Which share of Pb replaced by Sn gives PbTe (rock salt) a lattice parameter a of 6.527 Å, within 0.006 Å? To find out, we ran PBE calculations in VASP at several settings. The available settings for this search are 0, 25, 50 and 75 %, so the answer has to be taken from these alone.

Starting at 0 %, we obtain 6.560 Å. Since the value from the first run is too high and that run already used the end of the range, every remaining candidate lies on one side. The next candidate, 50 %, gives 6.485 Å.

Drawing a straight line through the two most recent points gives roughly 22 % for the target. The closest setting we can use is 25 %, and it yields 6.524 Å. This lies within the tolerance, which completes the search.

The runs are gathered below in the order they were performed.

| share replaced (%) | a (Å) |
|---|---|
| 0 | 6.560 |
| 50 | 6.485 |
| 25 | 6.524 |